Find the biaxial strain in the (001) plane that brings the density of states near the Fermi level of Ni3RuSiGe3 (Pm) to 0.268 states/eV per atom within 0.003 states/eV per atom. Calculations use PBE in VASP 6.6.1. We may carry out runs at -2.4, -1.2, 0, +1.2 and +2.4 % and at no intermediate or additional settings.

We start at +2.4 % and obtain 0.363 states/eV per atom. The first run, at the outermost setting, gave a value that is too high. With that, the search can only move in one direction. Next comes +1.2 %, with a result of 0.322 states/eV per atom. A straight line through the two latest results meets the target near -0.4 %, so the next run is at 0 %: 0.293 states/eV per atom.

A straight line through the last two runs reaches the target at about -1.0 %. The nearest available setting is -1.2 %, which gives 0.276 states/eV per atom. Right direction, but not far enough. The next run, at -2.4 %, gives 0.268 states/eV per atom. That lies within the tolerance, and the search is complete after five runs.